**Matching a target maximum gap near the Fermi level within point defects in crystals that contain silicon**

Among 12 point defects in crystals that contain silicon we look for a crystal whose maximum gap near the Fermi level is 2.279 eV to within 0.080 eV. Each candidate is calculated separately with HISS, using the unnamed plane-wave code.

The distance to the site's neighbours of each candidate is known from earlier calculations and is listed below.

| candidate | crystal structure | defect | mean distance to neighbours (Å) |
|---|---|---|---|
| SiSn6O8 | F-43m | 16.7% Ge | 1.85 |
| CaSiO3 | cubic perovskite | Bi-doped, cell of 40 atoms | 2.03 |
| BeAg2SiS4 | I-4 | Sn-doped, cell of 40 atoms | 2.37 |
| Ag2HgSiSe2S2 | C2 | O-doped, cell of 32 atoms | 1.58 |
| Ag2SiTe3 | Cmc2_1 | Au-doped, cell of 36 atoms | 2.75 |
| CdSiP2 | I-42d | 25% Zn | 2.43 |
| CdSiSnO5 | C2/c | Al-doped, cell of 32 atoms | 1.74 |
| SiS2 | – | 4.17% Ga, sheet | 2.40 |
| CuAgHgSiSe4 | I-4 | Zn-doped, cell of 32 atoms | 2.54 |
| MgSiO3 | Cmcm | B-doped, cell of 60 atoms | 1.95 |
| TiFe4Si3 | P4/mmm | Sn-doped, cell of 32 atoms | 2.44 |
| Si3N4 | P6_3/m | Mn-doped, cell of 42 atoms | 1.82 |

For point defects in crystals that contain silicon, earlier results suggest that a larger distance to the site's neighbours usually comes with a smaller maximum gap near the Fermi level, so the choice follows that trend.

1. The search begins with Zn-doped CuAgHgSiSe4, and the result is 1.539 eV.
2. The result is below the target. The next candidate should have a smaller distance to the site's neighbours, and Sn-doped BeAg2SiS4 (distance to the site's neighbours 2.37 Å) gives 3.607 eV.
3. Linear estimate from the last two results: the target should lie at a distance to the site's neighbours near 2.48 Å. The closest remaining candidate is Sn-doped TiFe4Si3, with 2.44 Å. Its result is 1.620 eV.
4. Since the value falls short of the target, we turn to a crystal with a smaller distance to the site's neighbours, SiS2 with 4.17% Ga (2.40 Å). Its result is 2.291 eV.

This crystal is the one sought, and the search ends.